Finding a crystal with a chosen defect formation energy among point defects in crystals that contain magnesium

The defect formation energy of 10 point defects in crystals that contain magnesium is to be calculated with SevenNet-0 in SevenNet, one candidate at a time, until one meets 4.78 eV within 0.30 eV. For each candidate, the outward shift of the neighbours has already been calculated, and these values are collected in the following table.

```
candidate  crystal structure                                               defect  mean outward shift of neighbours (Å)
Mg2SiGeO6                 R3           Mg vacancy (site 1 of 2), cell of 39 atoms                                 0.089
CaMg2Bi2               P-3m1                  Mg-on-Ca antisite, cell of 30 atoms                                -0.045
MgSnP2                 I-42d                         Sn vacancy, cell of 31 atoms                                -0.465
MgZn2BeS4                R3m           Zn vacancy (site 1 of 2), cell of 31 atoms                                -0.085
Mg2ZnCuO4              P-6m2  O vacancy (next to 3 Cu and 2 Mg), cell of 31 atoms                                 0.022
MgZn3O4                Pm-3m                         Zn vacancy, cell of 31 atoms                                 0.137
Mg3ZnO4                 R-3m                  Mg-on-Zn antisite, cell of 32 atoms                                -0.029
MgZnCd2O4               Amm2                         Mg vacancy, cell of 31 atoms                                 0.314
MgZn3F8                 Immm           Zn vacancy (site 1 of 2), cell of 35 atoms                                 0.165
MgO                 wurtzite                          O vacancy, cell of 35 atoms                                 0.006
```

For point defects in crystals that contain magnesium, earlier results indicate that the defect formation energy is mostly higher where the outward shift of the neighbours is larger, and the search made use of this.

Starting with the Mg-on-Ca antisite in CaMg2Bi2, the calculated defect formation energy is 1.73 eV. The value falls short of the target, so the next candidate has a larger outward shift of the neighbours. This is the Zn vacancy in MgZn3O4, with 0.137 Å, and it gives 3.68 eV. Following a linear estimate of about 0.240 Å for the outward shift of the neighbours, we choose the Mg vacancy in MgZnCd2O4, the closest remaining candidate at 0.314 Å, and obtain 7.54 eV. A straight line through the last two results puts the target at an outward shift of the neighbours of about 0.187 Å. Of the remaining candidates, the Zn vacancy in MgZn3F8 comes closest (0.165 Å), and it gives 7.31 eV. The guiding rule, applied to the results gathered so far, narrows the outward shift of the neighbours of the wanted crystal to the range from 0.137 Å to 0.165 Å. None of the candidates left to try falls within it, so the screening stops short of its aim, the nearest value being the 3.68 eV found for the Zn vacancy in MgZn3O4.